Target: a mean nearest-neighbour distance of 1.9377 Å ± 0.0020 Å for Ga2O3 (R-3c). Setting varied: biaxial strain in the (0001) plane. Method: r2SCAN in the unnamed plane-wave code. Runs are available only at -2.4, -1.2, 0, +1.2 and +2.4 %.

Run 1 at +2.4 %: 1.9510 Å. The current value is too high, and stretching a crystal usually moves its atoms apart. This points to +1.2 % as the next setting. It gives 1.9380 Å. The search is complete after two runs, since this value is within the tolerance.